## Which of the crystals of space group I4/mmm comes closest to the wanted mean nearest-neighbour distance

This page tracks a search through 12 crystals of space group I4/mmm for a mean nearest-neighbour distance of 3.4005 Å within 0.0500 Å, with each candidate calculated separately in SIESTA at the revPBE level.

Below, each candidate is shown with its mean atomic mass, known beforehand.

```
candidate  mean atomic mass (u)
WSi2                       80.0
HfCo2Si2                   70.5
LaAl4                      49.4
InSn3                     117.7
Sn                        118.7
Sr3V2O7                    39.7
Ti2W3                     129.5
Sr3Hf2O7                   61.0
NaYBi                     107.0
Nb4SiCN2                   55.0
LaPd2As2                  100.3
TiH2                       16.6
```

Earlier results for crystals of space group I4/mmm show that those with a higher mean atomic mass mostly have a larger mean nearest-neighbour distance, and this guides which candidate to try next. The search begins with HfCo2Si2, at 2.3841 Å. Because the result is too low, we choose Sn next, whose mean atomic mass of 118.7 u is higher. Its value is 3.3903 Å. This crystal meets the tolerance, and the search closes after two runs.